**Finding the biaxial strain in the (001) plane that gives InSb (zinc blende) a chosen volume per atom**

The biaxial strain in the (001) plane is adjusted until the volume per atom of InSb (zinc blende) lies within 0.040 Å³ of 34.824 Å³. Each run uses PBEsol as implemented in GPAW 26.7.0. The available runs cover the settings 0, +1, +2 and +3 %. No other setting can be run.

The first run, at 0 %, gives 34.269 Å³. The last result was too low. The correction follows from the fact that stretching a crystal usually gives it more volume. The next run was made at +2 %. This gave 34.847 Å³. This result lies within the tolerance, so the search ends here. An interpolation between the runs places the exact value of 34.824 Å³ at about +1.92 %.